Among 10 crystals that contain tin, a crystal with a band gap of 5.968 eV within 0.200 eV is sought. The candidates are calculated one after another with PBE0 in VASP 6.6.1. The geometries used here had been obtained beforehand by relaxation with PBEsol. The table below lists the known mean atomic mass of each candidate.

| candidate | mean atomic mass (u) |
|---|---|
| Hf2SiSnO8 (I-4m2) | 53 |
| SrSnO3 (cubic perovskite) | 51 |
| SiSnC2 (P3m1) | 43 |
| HfSnPb2O6 (P4mm) | 81 |
| SnSiO4 (C222_1) | 35 |
| Sn3N4 (P6_3/m) | 59 |
| GeSn3Te4 (R3m) | 117 |
| SnSiO4 (Pmmm) | 35 |
| Si2SnO6 (C222) | 30 |
| Zr2TiSnPb4O12 (I4mm) | 68 |

Among crystals that contain tin, a higher mean atomic mass has been found in earlier results to go mostly with a smaller band gap, and the selection was guided accordingly.

A value of 5.582 eV is found for the first candidate, SnSiO4 (C222_1). The result lies below the target. Accordingly, Si2SnO6, whose mean atomic mass of 30 u is lower, is calculated next and gives 5.916 eV. This crystal is therefore the one that was sought, and the search was concluded after two runs.